For LaLuAl2O6 (P-3m1), the pressure that gives a minimum direct gap of 3.756 eV, within 0.020 eV, is sought with PBEsol calculations in SIESTA. The structures used here were relaxed with HSE06 in advance. Available settings for runs: 0, 5, 10, 15 and 20 GPa, and none in between.

A first calculation at 0 GPa yields 3.609 eV. The first run sat at the edge of the settings and fell short. Only one side is left to try. 10 GPa comes next and yields 3.885 eV. A straight line through the last two runs reaches the target at about 5.3 GPa. The nearest available setting, 5 GPa, gives 3.755 eV. That meets the target of 3.756 eV within tolerance. The search stops here, after three runs.